Screening films that contain gallium for a target minimum direct gap

This search looked for a crystal among 10 films that contain gallium whose minimum direct gap was 0.66 eV to within 0.05 eV. Each candidate was calculated separately with PBE in VASP 6.6.1.

Values of mean nearest-neighbour distance for each candidate, taken from earlier calculations, were as follows.

```
candidate            crystal structure                    film  mean nearest-neighbour distance (Å)
AlGaAg2O4(11-20)                 P-3m1                   6.0 Å                                 1.91
Ga4CdAs4Se(11-20)                  R3m                   4.1 Å                                 2.44
Ga2SbAs(11-20)                    P3m1                   8.4 Å                                 2.52
Ga5As4P(11-20)                     R3m                   6.0 Å                                 2.44
Al2GaIn2As5(11-20)                 R3m                   6.3 Å                                 2.53
GaInN2(100)                     Pmn2_1                  10.2 Å                                 1.98
Ga2SbP(11-20)                      R3m                   6.2 Å                                 2.45
Ga3As2P(010)                      Imm2                  12.0 Å                                 2.41
Ga4InP5(100)                      Imm2                   4.0 Å                                 2.33
Al5Ga3In2N10(11-20)                  –  8 Å, In at the surface                                 1.89
```

Earlier results for films that contain gallium showed that those with a larger mean nearest-neighbour distance mostly had a smaller minimum direct gap. This guided the choice of candidates.

For the first candidate, Al5Ga3In2N10(11-20), the calculated minimum direct gap was 1.33 eV. To bring the value down toward the target, Ga3As2P(010) was taken next for its larger mean nearest-neighbour distance of 2.41 Å. The result was 1.13 eV. Since the last result exceeded the target, Al2GaIn2As5(11-20) was tried next, as its mean nearest-neighbour distance of 2.53 Å was larger. It gave 0.63 eV. This crystal was within the tolerance of the target, and the search ended after three runs.